# YSc2In2N5 (C2/m): adjusting share of In replaced by Al to reach a chosen lattice parameter a

This section searches for the share of In replaced by Al that brings the lattice parameter a of YSc2In2N5 (C2/m) to 5.44 Å, within 0.01 Å. All runs use SevenNet-0 in SevenNet. Only the settings 0, 25, 50, 75 and 100 % are open to us for calculations.

At 25 %, our first run yields 5.65 Å. This is too high, and one run does not show which way to move, so we make a second run at 50 %. It gives 5.59 Å. The direction is right but the step is too small. At 75 %, further along, the result is 5.47 Å. The last change helps but falls short, so the next run goes further, to 100 %. It yields 5.44 Å. Since the value is within the tolerance, the search ends.

Here are all the runs described above, listed from first to last:

```
share replaced (%),a (Å)
25,5.65
50,5.59
75,5.47
100,5.44
```